The question is at which strain along [1-100] under uniaxial stress the mean nearest-neighbour distance of Zr5HfCN5 (P3m1) reaches 2.2768 Å, within 0.0003 Å. I answered it with PBEsol calculations in VASP. Only the following settings are available for the runs: -1.5, 0, +1.5 and +3 %.

I started at 0 %, which gives 2.2750 Å.
At this point the result is too low. The physics helps here: stretching a crystal usually moves its atoms apart. So +1.5 % is the sensible next step, and it returns 2.2761 Å.
Fitting a straight line to the last two runs suggests +2.5 %. The closest setting on offer is +3 %, and the result is 2.2774 Å.
This is a case where the available settings are simply too coarse. The results for the neighbours +1.5 % and +3 % bracket 2.2768 Å, but neither is within tolerance. The nearest is +3 %, at 2.2774 Å. A straight-line interpolation between the two suggests about +2.3 %.